### Finding the biaxial strain in the (0001) plane that gives ZnCoO2 (P3m1) the wanted in-plane stress

Task: find the biaxial strain in the (0001) plane at which the in-plane stress of ZnCoO2 (P3m1) reaches 4.122 GPa, within 0.400 GPa. We answer this with PBEsol calculations in VASP. Pick the setting from this list: -2.4, -1.2, +1.2 and +2.4 %. Other values cannot be run.

The first run is at -1.2 %. It gives -2.117 GPa. The value so far is too low. Since more stretching needs more tensile stress, we move to +1.2 %. It gives 2.159 GPa. From the last two runs, a straight line points to about +2.3 %. We use +2.4 %, the nearest available setting. The result is 3.873 GPa. This is close enough to 4.122 GPa. We stop after three runs.